Calculations with PBEsol in VASP are used to track down the strain along [010] under uniaxial stress at which the transverse strain of Al4GaInP6 (C222) comes to -0.25 %, allowing a margin of 0.05 %. Runs are available at -1.5, -0.75, +0.75 and +1.5 % and at no other settings.

At -1.5 %, the opening run comes out at 0.51 %. So far the result is too high. Physics offers a guide here: a crystal that is stretched in one direction usually shrinks across it. Following that hint, the next run uses -0.75 % and yields 0.25 %.

A straight line through the last two runs reaches the target at about +0.69 %. The nearest available setting is +0.75 %, which gives -0.25 %. That is within the tolerance, so the search ends there, after three runs.